Which pressure gives WPb3O6 (Fm-3m) a band gap of 0.45 eV? A deviation of up to 0.03 eV is accepted. The band gap is calculated with LAK in VASP 6.6.1. All crystal structures had been relaxed with r2SCAN before these calculations. The choice of setting is limited to 0, 1.5, 3 and 6 GPa.

The first setting tried is 6 GPa. It yields 0.36 eV.

The result is too low, and the first run sat at the edge of the range. So only one direction is left. Running 3 GPa gives 0.51 eV. 3 GPa and 6 GPa are neighbours, and the target of 0.45 eV falls between their results. Neither is close enough. The better of the two is 3 GPa, at 0.51 eV. Between them, a straight line crosses 0.45 eV at about 4.2 GPa.